Question: at which biaxial strain in the (0001) plane does the volume per atom of Ga5As3P2 (R3m) reach 20.6 Å³, within 0.1 Å³? We answer this with PBEsol calculations in VASP 6.6.1. Runs can be done at -4.5, -3, -1.5 and 0 % and nowhere else. Any answer has to come from one of these settings.

Starting point: −4.5 %. This gives 20.1 Å³.

So far the result is too low. From physics, stretching a crystal usually gives it more volume. The next setting is chosen on the side this points to. −3 % gives 20.6 Å³.

That is within the tolerance of the target. The search ends here.